To find the strain along [100] under uniaxial stress that gives Zr2HfTiO8 (I-42m) a density of 6.608 g/cm³ (within 0.008 g/cm³), I ran SevenNet 0.13.0 with SevenNet-l3i5+D3(BJ) at several settings. Keep in mind that the settings are limited to -3, -1.5, 0, +1.5 and +3 %.

The starting point was 0 %, which gave 6.696 g/cm³. So far the value is too high. Since stretching a crystal usually lowers its density, the next setting should be +3 %. It gives 6.604 g/cm³. This lies within the tolerance of the target. The search took two runs.